Finding the biaxial strain in the (001) plane that gives TiSi3C4 (P-4m2) a chosen density

The question is which biaxial strain in the (001) plane brings the density of TiSi3C4 (P-4m2) to 3.28 g/cm³, within 0.01 g/cm³. Calculations with GFN1-xTB in tblite 0.8.0 answer it. The available settings are -2, -1, 0, +1 and +2 %. No others can be run.

Run one is at +2 %. It gives 3.24 g/cm³. So far the result is too low. Since stretching a crystal usually lowers its density, the next setting is 0 %. It gave 3.30 g/cm³. The linear estimate from the last two runs is about +0.7 %. The closest setting on offer is +1 %. The result is 3.27 g/cm³. The search is done. The setting +1 % gives 3.27 g/cm³, which meets the target.